Using the unnamed code and PBE, we search for the shear strain ε_xz at which Ti (hcp) reaches an energy above the undeformed crystal of 2.5 meV/atom within 0.2 meV/atom. Calculations are available only at the following settings: +0.29, +0.57, +0.86, +1.14, +1.43, +1.71 and +2 %.

The first run, at +1.14 %, gives 1.1 meV/atom. Physics tells us that the energy rises as the crystal is deformed further. With the current value too low, the search moves to +2 %, which gives 3.4 meV/atom. The target lies between the results at +1.14 % and +2 %, so we try +1.71 %, which lies between them. It gives 2.5 meV/atom. Here the result meets the target within the tolerance, and the search is complete after three runs.